Which biaxial strain in the (10-10) plane gives Ti (hcp) the wanted in-plane stress

Aim: find the biaxial strain in the (10-10) plane at which Ti (hcp) has an in-plane stress of 2.5 GPa, within 0.5 GPa. Calculations with TM in VASP. The calculations can be done at -2.4, -1.2, +1.2 and +2.4 % and at no other settings.

First run at −1.2 %: −2.7 GPa. Value too low at this point. Because more stretching needs more tensile stress, the correction points toward +2.4 %. Run at +2.4 %: 4.6 GPa.

A linear estimate gives about +1.4 %. Run at +1.2 %, nearest possible: 2.4 GPa. That meets the target 2.5 GPa within tolerance. Search stopped after three runs.